**Screening crystals that contain cobalt for a given mean nearest-neighbour distance**

Which of 13 crystals that contain cobalt has a mean nearest-neighbour distance of 2.441 Å, within 0.008 Å? The mean nearest-neighbour distance is calculated with PBEsol in VASP 6.6.1, one candidate at a time. The table below gives the known mean atomic mass of each candidate.

```
candidate      structure  mean atomic mass (u)
Co2Ir              P-3m1                 103.4
CoNi2W2Si4          P3m1                  72.9
CoNiRu              C2/m                  72.9
Na2CoGeO4          P-3m1                  30.2
NbCo2Ag          Heusler                  79.7
CoNi2Cu            I-4m2                  60.0
MnCoNiPd            P4mm                  69.7
Co4GeSn           Pmc2_1                  71.2
VCo2Ir2Ge          P-6m2                 104.3
CoPt2Si6           P-3m1                  68.6
Fe2Co5Pt3           P3m1                  99.2
Ta2Co       antifluorite                 140.3
Al2Co              P-3m1                  37.6
```

Earlier work on crystals that contain cobalt shows a trend. A higher mean atomic mass mostly comes with a larger mean nearest-neighbour distance. The next candidate is chosen with this in mind.

We start with Ta2Co. The calculated mean nearest-neighbour distance is 2.541 Å.

Too high. The next candidate should have a lower mean atomic mass. Co2Ir, at 103.4 u, gives 2.465 Å.

A linear estimate from the last two results points to a mean atomic mass near 91.7 u. The closest remaining candidate is Fe2Co5Pt3 (99.2 u). Its result is 2.485 Å.

This result goes the wrong way. By the rule of thumb, Fe2Co5Pt3 should have come closer. Clearly the mean atomic mass is not the only factor. The search continues. Since the result is too high, NbCo2Ag comes next. Its mean atomic mass of 79.7 u is lower. The calculation gives 2.578 Å.

NbCo2Ag does not follow the rule of thumb. Its result is further from the target. Other factors besides the mean atomic mass must matter. We go on. Since the result is too high, CoNi2Cu comes next. Its mean atomic mass of 60.0 u is lower. The calculation gives 2.449 Å.

This is the crystal that was looked for. The search took five runs.